# Tuning the lattice parameter c of TiTaWN3 (Pm) by pressure

We want the pressure at which TiTaWN3 (Pm) has a lattice parameter c of 7.468 Å, with a tolerance of 0.002 Å. Each run is a PBEsol calculation in Quantum ESPRESSO. For this question, the set of allowed settings is fixed: 0, 1.5, 3 and 4.5 GPa.

The first setting tried is 0 GPa, which gives 7.494 Å. At this point the result is too high. It is known that pressure usually shortens the lattice parameters. Applying this, the next setting is 3 GPa, and the run gives 7.474 Å.

A straight line through the last two runs reaches the target at about 3.9 GPa. The nearest available setting is 4.5 GPa, and it gives 7.465 Å. No available setting meets the tolerance. The settings 3 GPa and 4.5 GPa are neighbours, and the target of 7.468 Å falls between their results. Of these, 4.5 GPa comes closest, with 7.465 Å. Linear interpolation between them places the target at about 4.0 GPa.

Here are all the runs from the steps above, in the order in which they were made.

```
pressure (GPa)  c (Å)
0               7.494
3               7.474
4.5             7.465
```